### Share of Cd replaced by Hg needed for a chosen density in Zn2Cd3Te5 (Imm2)

This search uses Stillinger-Weber in LAMMPS to find out at which share of Cd replaced by Hg the density of Zn2Cd3Te5 (Imm2) comes to 6.775 g/cm³, within 0.070 g/cm³. The available settings are limited to 0, 33.3, 66.7 and 100 %.

We start at 33.3 %, which gives 6.284 g/cm³. The value is too low so far. One run is not enough to tell which direction helps, so we try 100 % next, which gives 7.238 g/cm³.

The last two runs, joined by a straight line, suggest about 68 %. At 66.7 %, the nearest setting on offer, the result is 6.760 g/cm³. That is within tolerance of the target, so the search stops here after three runs.